The task is to find the pressure at which ZrZn2 (cubic Laves) has a density of 7.96 g/cm³, to within 0.02 g/cm³. The density is calculated with PBEsol in Quantum ESPRESSO 7.5. The available settings are 0, 2.5, 5 and 7.5 GPa, and no other values can be run.

At 0 GPa, the first calculation gives 7.68 g/cm³. The value so far is too low. Since pressure raises the density, the next setting to try is 5 GPa, which gives 7.97 g/cm³.

This is within the tolerance of the target, so the search ends here. If we interpolate between the runs, exactly 7.96 g/cm³ corresponds to about 4.83 GPa.